# Finding the right share of Se replaced by Te for a chosen volume per atom in Cd4SeS3 (P3m1)

At which share of Se replaced by Te does the volume per atom of Cd4SeS3 (P3m1) reach 27.27 Å³, give or take 0.07 Å³? Calculations with r2SCAN in VASP can answer that. Only 0, 33.3, 66.7 and 100 % are available as settings for the runs.

We start at 0 % and get 26.29 Å³. The opening run sat at one end of the range of settings, and its value was too low. With only one direction left to explore, we move to 33.3 %, which produces 26.75 Å³. Drawing a straight line through the last two results puts the target near 71 %. We take 66.7 %, the closest setting on offer, and get 27.22 Å³. This is close enough to the target of 27.27 Å³, and the search stops.